Among 8 crystals of space group P6_3/mmc that contain carbon, the one with a formation energy of 0.39 eV/atom is to be found, to within 0.09 eV/atom. The candidates are calculated one at a time in the unnamed code with r2SCAN.

The mean nearest-neighbour distance of each candidate is known from earlier calculations and is listed in the following table.

\begin{tabular}{lr}
\hline
candidate & mean nearest-neighbour distance (Å) \\
\hline
ScTl3C3 & 2.349 \\
ScGa3C3 & 2.087 \\
ScAl3C3 & 2.061 \\
ScIn3C3 & 2.277 \\
Li2CO3 & 1.605 \\
LuIn3C3 & 2.301 \\
Na2CO3 & 1.678 \\
NaLiCO3 & 1.660 \\
\hline
\end{tabular}

From earlier results it is known that, for crystals of space group P6_3/mmc that contain carbon, the formation energy is mostly higher when the mean nearest-neighbour distance is larger. This rule, which is limited to crystals of space group P6_3/mmc that contain carbon, is followed here.

The first candidate is ScGa3C3, for which a formation energy of -0.06 eV/atom is obtained.

This result is too low, so a crystal with a larger mean nearest-neighbour distance is chosen next: ScIn3C3, whose mean nearest-neighbour distance is 2.277 Å. It gives 0.39 eV/atom.

The target, 0.39 eV/atom, is met within the tolerance, so the search ends with this crystal after two runs.